For FeNiCl4 (C2/m), the strain along [010] under uniaxial stress giving a volume per atom of 20.19 Å³, within 0.01 Å³, was sought. The runs used rev-vdW-DF2 in VASP 6.6.1. Runs were available for -1.6, -0.8, 0, +0.8 and +1.6 %, and only for these.

A first run was made at 0 %. It gave 20.05 Å³.

The result up to this point was too low, and stretching a crystal usually gives it more volume. The search accordingly moved to +0.8 %, where the value was 20.12 Å³.

A straight line through the last two runs reached the target at about +1.60 %. The nearest available setting was +1.6 %, which gave 20.19 Å³.

This lay close enough to 20.19 Å³, and the search was ended after three runs.

The runs described above are listed below in the order in which they were carried out.

```
strain (%)  volume per atom (Å³)
0                          20.05
0.8                        20.12
1.6                        20.19
```